### Setting the ionisation energy of MgO (rock salt) by thickness of a film with (110) faces

The task is to determine the thickness of a film with (110) faces that brings the ionisation energy of MgO (rock salt) to 4.684 eV within 0.002 eV. All runs use PBEsol in GPAW. Runs are available only at the following settings: 4.5, 7.4, 10.4 and 13.4 Å.

A first calculation at 4.5 Å returns 4.480 eV. First run at an extreme setting: value too low. Remaining settings are all on one side. Next run: 7.4 Å, result 4.651 eV. The last step went in the right direction but not far enough. The next run is at 13.4 Å, further on. It gives 4.683 eV. The target of 4.684 eV is met within tolerance, and the search stops here.

For reference, the runs described above are tabulated here in chronological order.

```
thickness (Å),ionisation energy (eV)
4.5,4.480
7.4,4.651
13.4,4.683
```